I search 10 gold-doped crystals for a substitution energy of -0.43 eV, allowing 0.10 eV. One candidate at a time, I compute the substitution energy with PBEsol in VASP.

From earlier calculations, the candidates have the following changes in volume per atom.

```
candidate  crystal structure                                                                defect  change in volume (%)
MgAl2Cu                 Cmcm                                            Au-doped, cell of 32 atoms                 1.296
NiPd                 WC type                                            Au-doped, cell of 36 atoms                 1.391
Pd2Si                 I4/mmm   Au-doped, +1.5% biaxial strain in the (001) plane, cell of 24 atoms                 0.180
PdPtSi                  C2/m                                            Au-doped, cell of 24 atoms                 1.070
TiAg                  P4/nmm                                            Au-doped, cell of 32 atoms                -0.025
Mg3ZnO4                 C2/m                                            Au-doped, cell of 32 atoms                 2.914
Co8Si7Ge                  R3                                            Au-doped, cell of 32 atoms                 2.774
LiAl                I4_1/amd  Au-doped, −0.75% biaxial strain in the (001) plane, cell of 32 atoms                 0.217
Ag5Pb2O6               P-31m                                            Au-doped, cell of 26 atoms                 0.058
ZnPdP4                    Pc                                            Au-doped, cell of 24 atoms                 1.778
```

I choose using a trend from earlier results for gold-doped crystals: where the change in volume per atom is larger, the substitution energy is mostly higher as well.

My first choice is Au-doped ZnPdP4, which gives 1.42 eV. Too high. I move to a smaller change in volume per atom and choose Au-doped LiAl (0.217 %), which gives -0.43 eV. This crystal meets the requirement, and the search ends.